This search looks for the biaxial strain in the (110) plane that gives AlGa3Sb4 (P-43m) a mean nearest-neighbour distance of 2.634 Å. The tolerance is 0.002 Å. Each run uses MACE-MPA-0+D3(BJ) in MACE 0.3.16. Only -3.6, -2.4, -1.2 and 0 % can be used. Other settings are not available for runs.

At 0 %, the first calculation gives 2.651 Å. So far the result is too high. Since stretching a crystal usually moves its atoms apart, the search moves to −1.2 %. That run gives 2.634 Å. That is close enough to 2.634 Å. No further runs are needed.